The goal is the thickness of a film with (110) faces at which HgTe (zinc blende) has an electron affinity of 4.198 eV, to within 0.040 eV. Each run uses PBE in GPAW 26.7.0. Only 4.7, 7.1, 9.4 and 11.8 Å are open to calculation.

The first run, at 9.4 Å, gives 4.341 eV. That is too high. One run does not show which way to go, so we try 7.1 Å. This gives 4.224 eV. The target is 4.198 eV, and this result lies within the tolerance. We stop here.